Maximum atomic spin moment among crystals that contain selenium

Among 12 crystals that contain selenium, one with a maximum atomic spin moment of 1.168 μB, within 0.060 μB, was sought. Candidates were calculated one after another with LDA, using GPAW with local orbitals. The calculations used structures previously relaxed with rev-vdW-DF2.

The density of states near the Fermi level of each candidate, known from earlier calculations, was as follows.

```
candidate,DOS within 0.2 eV of the Fermi level (states/eV per atom)
NbVSe2S2 (P3m1),0.65
TaFeSe4 (P-6m2),0.71
VPtSnSe6 (P3m1),0.39
ReWSe4 (P-6m2),0.62
ReSnSe4 (P2/m),0.85
VSnSe2S2 (P3m1),0.44
TaReSe2S2 (P-6m2),0.77
HfVPtSe6 (P3m1),0.37
ZrVPtSe6 (P3m1),0.40
ReMoSe4 (P-6m2),0.62
Mn2Ge2TeSe3 (Pm),0.23
HfVSe2S2 (P3m1),0.37
```

In earlier results for crystals that contain selenium, those with a higher density of states near the Fermi level tended to have a smaller maximum atomic spin moment. Candidates were chosen with this in mind.

For the first candidate, VPtSnSe6, the result was 1.339 μB. A candidate with a higher density of states near the Fermi level was needed because the result was too high. ZrVPtSe6, with 0.40 states/eV per atom, gave 1.270 μB. Since the value exceeded the target, the next candidate was VSnSe2S2, with a higher density of states near the Fermi level of 0.44 states/eV per atom. Its result was 1.102 μB. After three runs, the search ended without a match. The results so far and the rule that guided the search placed the density of states near the Fermi level of the wanted crystal between 0.40 states/eV per atom and 0.44 states/eV per atom, but none of the untried candidates fell in that range. The closest result was that of VSnSe2S2, at 1.102 μB.